**Finding a given formation energy among crystals of space group P2_1/c**

The aim is to identify, among 15 crystals of space group P2_1/c, a crystal with a formation energy of -0.5582 eV/atom within 0.0500 eV/atom, calculating the formation energy of one candidate after another with PBE+D3(BJ) in GPAW 26.7.0. Values of the mean nearest-neighbour distance from earlier calculations are available for all candidates and are shown below.

```
candidate  mean nearest-neighbour distance (Å)
ZrS2                                      2.53
BiTeI                                     3.00
AgF2                                      2.09
As2Se3                                    2.44
As2S3                                     2.30
CuIrAs2I2                                 2.55
SbTeI                                     2.92
AuTeI                                     2.69
AsCl5                                     2.20
TaCl5                                     2.30
CuAgF4                                    1.92
CuCl2                                     2.32
PCl5                                      2.08
BiSe                                      2.75
NbCl5                                     2.29
```

The choice is guided by earlier results for crystals of space group P2_1/c, in which the mean nearest-neighbour distance and the formation energy mostly rise together. First to be calculated is NbCl5, which comes out at -1.3427 eV/atom. That is too low, so a crystal with a larger mean nearest-neighbour distance is chosen next: BiSe, whose mean nearest-neighbour distance is 2.75 Å. It gives -0.1900 eV/atom. A straight line through the last two results puts the target at a mean nearest-neighbour distance of about 2.60 Å. Of the candidates left, CuIrAs2I2 comes nearest, at 2.55 Å, and gives -0.0101 eV/atom. Contrary to the rule of thumb, CuIrAs2I2 took the result further from the target, which shows that the mean nearest-neighbour distance does not decide the matter alone. The search goes on. To bring the result down, a crystal with a smaller mean nearest-neighbour distance is needed, and TaCl5, with a mean nearest-neighbour distance of 2.30 Å, gives -1.4102 eV/atom. By a linear estimate from the last two results, the target corresponds to a mean nearest-neighbour distance near 2.45 Å. The closest remaining candidate is As2Se3 (2.44 Å), which yields -0.0881 eV/atom. Following a straight line through the last two results, the target should lie at a mean nearest-neighbour distance of about 2.39 Å. The nearest candidate still available is CuCl2, with 2.32 Å, and it gives -0.5247 eV/atom. The value is close enough to the target of -0.5582 eV/atom, so the search ends with this crystal.